We look for a crystal with an elastic constant C33 of 93.0 GPa within 4.0 GPa among 12 crystals that contain thorium. Each candidate gets its own SevenNet-0 calculation in SevenNet 0.13.0.

We start from the mean nearest-neighbour distance of the candidates, which earlier calculations provide and the following table shows.

| candidate | mean nearest-neighbour distance (Å) |
|---|---|
| Th2BiPTe2 (P-4m2) | 3.1702 |
| ThNi2H2 (P6/mmm) | 1.9134 |
| ThK2F6 (P-62m) | 2.4287 |
| ThOs2Ge2 (I4/mmm) | 2.6430 |
| ThAlRh (P-62m) | 2.8189 |
| Th2Al (I4/mcm) | 3.0992 |
| ThSbSe (P4/nmm) | 3.0246 |
| ThRb2F6 (P-62m) | 2.4668 |
| ThCo2Ge2 (P4/nmm) | 2.5533 |
| ThCo2H2 (P6/mmm) | 2.0319 |
| ThGeTe (I4/mmm) | 3.1043 |
| ThSbS (P4/nmm) | 2.8164 |

We let earlier results guide the choice: for crystals that contain thorium, the elastic constant C33 is mostly lower where the mean nearest-neighbour distance is larger.

1. The first candidate is ThNi2H2, and its elastic constant C33 comes out as 201.5 GPa.
2. Too high, so we turn to a larger mean nearest-neighbour distance and pick Th2Al (3.0992 Å). The result is 92.5 GPa.

That matches the target 93.0 GPa within the tolerance, and the search stops at this crystal after two runs.